The aim is to identify, from 11 crystals that contain gold, a crystal whose maximum instantaneous d-shell moment equals 1.772 μB with a tolerance of 0.040 μB. Candidates are calculated one after another with PBEsol+DMFT in w2dynamics 1.1.5 on the bands of Quantum ESPRESSO 7.5. The geometries used here were obtained from earlier relaxations with r2SCAN. The DMFT results are for the paramagnetic state at 600 K. For each candidate, the maximum lasting d-shell moment is already available from earlier calculations and is reported below.

| candidate | structure | max. lasting moment of a d shell (μB) |
|---|---|---|
| CoAuSn | I4/mmm | 0.5 |
| TiAu | CsCl type | 0.6 |
| AuPd3 | I4/mmm | 0.1 |
| AuPd | Fd-3m | 0.0 |
| AuPd2 | fluorite | 0.1 |
| NbAu2 | P6/mmm | 0.1 |
| AuRh3 | Cu3Au type | 0.3 |
| NiAu | CsCl type | 0.4 |
| NiAu5Sn6 | R-3 | 0.0 |
| TiAu4 | I4/m | 0.4 |
| Ni3AuSn2 | P6/mmm | 0.1 |

Earlier results for crystals that contain gold indicate that those with a larger maximum lasting d-shell moment mostly also have a larger maximum instantaneous d-shell moment, and this trend guides the choice of candidates. TiAu4 is calculated first and gives 1.686 μB. The result is below the target, so CoAuSn, with a larger maximum lasting d-shell moment of 0.5 μB, is calculated next and gives 1.475 μB. The result for CoAuSn moved away from the target, contrary to the rule of thumb, indicating that the maximum lasting d-shell moment alone does not determine the outcome. The search therefore continues. With the value too low, a larger maximum lasting d-shell moment is sought, and TiAu (0.6 μB) is selected. It returns 1.750 μB. After three runs, TiAu is found to give 1.750 μB, within tolerance of the target.